### The biaxial strain in the (0001) plane at which GaBP2 (P3m1) reaches a given maximum zone-centre phonon frequency without LO shift

The task is to find the biaxial strain in the (0001) plane at which GaBP2 (P3m1) has a maximum zone-centre phonon frequency without LO shift of 718.03 cm⁻¹, within 0.50 cm⁻¹. The runs use LDA in CP2K. Only the following settings are available: -1, 0, +1 and +2 %.

The first run is at +2 %. It gives 715.11 cm⁻¹. A value that is too low at an end setting leaves one direction open. The search takes that direction. +1 % gives 718.15 cm⁻¹. The target was 718.03 cm⁻¹. This result is within the tolerance, so the search ends.